Using the unnamed code at the PBEsol level, I search 8 platinum-doped crystals for a change in volume per atom of 0.774 %, with a tolerance of 0.050 %, calculating one candidate at a time. The distance to the site's neighbours of each candidate is known from earlier calculations and is listed in the table below.

| candidate | crystal structure | defect | mean distance to neighbours (Å) |
|---|---|---|---|
| Ni3Si | Cu3Au type | Pt-doped, cell of 32 atoms | 2.52 |
| NbN | NiAs type | Pt-doped, cell of 36 atoms | 2.36 |
| Cr3Ir | Pm-3n | Pt-doped, cell of 32 atoms | 2.59 |
| IrRu | Cm | Pt-doped, cell of 30 atoms | 2.72 |
| AlNi | CsCl type | Pt-doped, cell of 32 atoms | 2.58 |
| In3Ni2 | P-3m1 | Pt-doped, cell of 30 atoms | 2.80 |
| Nb | bcc | Pt-doped, cell of 32 atoms | 2.83 |
| TiO2 | I4_1/amd | Pt-doped, cell of 30 atoms | 1.98 |

For platinum-doped crystals, earlier results indicate that the change in volume per atom is mostly smaller where the distance to the site's neighbours is larger. This guides my choice.

Pt-doped Nb is calculated first and gives -0.780 %. The value lies below the target, so I select Pt-doped NbN, with a smaller distance to the site's neighbours of 2.36 Å. I find 0.744 %. This crystal is the one sought, as its value is close enough to 0.774 % to meet the tolerance.